Locating a required transverse speed of sound among crystals of space group C2/m

Among 13 crystals of space group C2/m, a crystal with a transverse speed of sound of 3.14 km/s, within 0.10 km/s, is sought. Candidates are calculated one after another with SevenNet-l3i5, using SevenNet.

The following table gives, for each candidate, the mean nearest-neighbour distance taken from earlier calculations.

\begin{tabular}{lr}
\hline
candidate & mean nearest-neighbour distance (Å) \\
\hline
Sc4In3N7 & 2.2648 \\
ZrHf2NbO8 & 2.0887 \\
Co5Ir & 2.4876 \\
Hf2SiGeO8 & 1.8822 \\
CdAuP3 & 2.3287 \\
TaPb2AsS6 & 2.5564 \\
RbKTa2O6 & 2.0912 \\
Ca2SnTeO6 & 2.1537 \\
NiPt2Ir2 & 2.6283 \\
LaAl2Cu3O6 & 1.9180 \\
CoW3Si6Ge2 & 2.5770 \\
MgAl4SnO8 & 1.9055 \\
Zn2Al2GaInO8 & 1.9733 \\
\hline
\end{tabular}

Among crystals of space group C2/m, earlier results indicate that a larger mean nearest-neighbour distance mostly goes with a lower transverse speed of sound. The search uses this as a guide.

1. Beginning with TaPb2AsS6, the calculation yields a transverse speed of sound of 1.62 km/s.
2. As the value is too low, a candidate with a smaller mean nearest-neighbour distance is selected, namely RbKTa2O6, with 2.0912 Å. Its result is 2.15 km/s.
3. The result lies below the target. Moving to a smaller mean nearest-neighbour distance, the next candidate is Hf2SiGeO8 (1.8822 Å), which gives 3.96 km/s.
4. Joining the last two results by a straight line places the target near a mean nearest-neighbour distance of 1.9769 Å. Among the candidates left, Zn2Al2GaInO8 (1.9733 Å) is the closest, and its calculation yields 3.78 km/s.
5. This is above the target, so a crystal with a larger mean nearest-neighbour distance is taken next. The choice is ZrHf2NbO8, whose mean nearest-neighbour distance is 2.0887 Å, and it gives 3.22 km/s.

The crystal thus meets the target of 3.14 km/s, and the search concludes.